A target Young's modulus among crystals of space group R3m that contain antimony

Which of 9 crystals of space group R3m that contain antimony reaches a Young's modulus of 52 GPa, within 5 GPa? We answer by computing candidates in turn with PET-OMat-S in UPET 0.3.1. Known values of the volume per atom, from earlier calculations, are listed for each candidate in the table.

```
candidate	volume per atom (Å³)
Al7Sb2As2P3	24.06
Li4CuAuSb2	16.97
Mn2CoPdSb2	18.20
Ti2AlNi2Sb	16.54
Na3SbSe3S	26.46
GaIn3Sb2As2	31.46
B7Sb2As2P3	14.25
Ga4InSb4P	29.44
Ga7Sb2As2P3	24.18
```

The choice of candidates follows a trend in earlier results for crystals of space group R3m that contain antimony. There, a larger volume per atom mostly comes with a lower Young's modulus.

The first candidate is Ga4InSb4P. Its Young's modulus comes out as 64 GPa.

The result is too high. We therefore pick a crystal with a larger volume per atom: GaIn3Sb2As2, at 31.46 Å³. It gives 56 GPa.

This crystal is therefore the one sought, and the search ends.